This search covers 11 crystals of three elements. The aim is a shear modulus of 54 GPa, within 3 GPa, calculated with PET-OMAD-S in UPET 0.3.1, one crystal after another.

Earlier calculations give the volume per atom for each candidate, listed in the table below.

```
candidate	volume per atom (Å³)
Ti2RuMo (P4/mmm)	14.7
Al8Cu3Pt (C222)	14.9
InCuSe2 (I-42d)	24.1
YHO2 (Pmn2_1)	11.2
PtIrMo6 (Pm-3)	15.1
CuAg11Sn4 (Fmm2)	17.8
LiMgSn (half-Heusler)	21.5
InB2Sb3 (P3m1)	22.2
RbLuSe2 (R-3m)	28.7
Na8S3O (Pm-3m)	20.6
YRu2P2 (I4/mmm)	15.2
```

The choice follows a trend from earlier results: in crystals of three elements, the volume per atom and shear modulus mostly move in opposite directions, so a larger volume per atom points to a lower shear modulus.

First candidate: LiMgSn. Its shear modulus comes out at 12 GPa.

The result lies below the target. Next is Ti2RuMo, whose volume per atom is smaller (14.7 Å³), and it yields 56 GPa.

This is the crystal we want, and the search ends.